At which strain along [110] under uniaxial stress does the volume per atom of Ba2ZrTiO6 (Fm-3m) reach 14.13 Å³, within 0.01 Å³? I answer this with PBE calculations in SIESTA. Available settings: 0, +0.5, +1 and +1.5 %. Calculations at other settings are not possible.

I start at 0 % and obtain 14.01 Å³. My current result is too low, and stretching a crystal usually gives it more volume. I therefore chose +1 % and obtained 14.09 Å³. Drawing a straight line through the last two results puts the target near +1.50 %. At +1.5 %, the nearest setting, I obtain 14.13 Å³. That is within the tolerance, so the search ends here.